Which pressure gives ReMoTe4 (P-6m2) a volume per atom of 23.49 Å³, within 0.20 Å³? Runs with rev-vdW-DF2 in Quantum ESPRESSO settle it. The available settings are 0, 2, 4, 6 and 8 GPa, and no others can be run.

First run: 0 GPa, result 25.76 Å³. The value so far is too high. Since pressure lowers the volume per atom, the next setting is 4 GPa. It gives 23.46 Å³.

Close enough to the target. Search finished after two runs. Interpolation puts the exact value of 23.49 Å³ at about 3.95 GPa.